Screening crystals that contain aluminium for a chosen formation energy

The task: among 11 crystals that contain aluminium, find one with a formation energy of -1.16 eV/atom, give or take 0.05 eV/atom. Each candidate is calculated separately with PET-MAD-S 1.6, using UPET.

For each candidate, the volume per atom is known from earlier calculations and is shown in the table.

| candidate | structure | volume per atom (Å³) |
|---|---|---|
| Al2Sn | Immm | 19.739 |
| AlTlF4 | I4/mcm | 13.685 |
| AlIn4BAs5P | Cm | 24.133 |
| Sc2AlGaN4 | Cm | 10.137 |
| Al2RhRu | P2/m | 13.258 |
| AlCdIr4B4 | C2/m | 11.883 |
| Al3AsP2 | Cc | 21.289 |
| Al2GaAs2P | P3m1 | 22.041 |
| SrAlGa | P-6m2 | 26.308 |
| Al2GaAsP2 | P3m1 | 21.238 |
| YAl3N4 | Pm-3m | 10.328 |

Among crystals that contain aluminium, a larger volume per atom has mostly gone with a higher formation energy in earlier results, which tells us where to look.

1. First up is Al2Sn, with a result of 0.22 eV/atom.
2. That's above the target. Next is YAl3N4, whose volume per atom is smaller at 10.328 Å³, and it gives -1.15 eV/atom.

So this crystal is the one we were looking for.